**Searching over pressure for a target minimum direct gap in GeBi3SbTe7 (P3m1)**

I looked for the pressure at which GeBi3SbTe7 (P3m1) has a minimum direct gap of 0.21 eV, allowing 0.01 eV either way, and used rev-vdW-DF2 in VASP for every run. Runs can be done at 0, 1, 2 and 4 GPa and at no other setting.

My first run was at 1 GPa. It gave 0.27 eV. The result lies above the target, but one run says nothing about the direction, so I added a run at 0 GPa. That gave 0.32 eV. A straight line through the last two runs reaches the target at about 2.2 GPa. The nearest setting available is 2 GPa, and it gave 0.25 eV. A linear estimate from the last two runs points to about 3.1 GPa. I used 4 GPa, the closest available setting, and it gave 0.21 eV. Since this lies within the tolerance, no further runs were needed. The search took four runs in total.